Using PBE+D3(BJ) as run in VASP 6.6.1, calculations are performed for FeS (P4/nmm) at several values of the biaxial strain in the (001) plane until its strain normal to the plane lies within 0.1 % of 0.9 %. Runs can be carried out only at -1, -0.5, +0.5 and +1 %, so the answer has to be found among these settings.

The first calculation, at +1 %, gives -1.2 %. A crystal that is stretched in a plane usually gets thinner across it, as is known from physics. With the current value too low, this fixes the side on which the next setting lies, and -0.5 % was therefore run. Its result was 0.5 %.

By a linear estimate from the two most recent runs, the target lies at about -0.85 %. The calculation at the nearest available setting, -1 %, gives 1.2 %. No available setting meets the target. The neighbouring settings -1 % and -0.5 % give results on either side of 0.9 %, but both lie outside the tolerance. Of the two, -1 % comes closer, with 1.2 %, and a linear interpolation between them places the target at about -0.79 %.